Finding the biaxial strain in the (010) plane at which BiSBr (Pnma) reaches a target effective hole mass

The aim here is to find the biaxial strain in the (010) plane at which the effective hole mass of BiSBr (Pnma) equals 1.19 mₑ to within 0.01 mₑ. The calculations use GLLB-SC as implemented in GPAW. The geometries had been optimized with r2SCAN+D3(BJ) prior to the calculations reported here. Calculations are available only at 0, +1.2, +2.4 and +3.6 %.

The first run, at 0 %, gives 0.92 mₑ. A value that is too low at the extreme setting of the range leaves only one direction open. The search continued with +2.4 % and obtained 1.08 mₑ. A linear estimate from the last two runs places the target near +4.0 %. The closest setting that can be used is +3.6 %, and it yields 1.19 mₑ. This lies within the tolerance, and the search ends after three runs.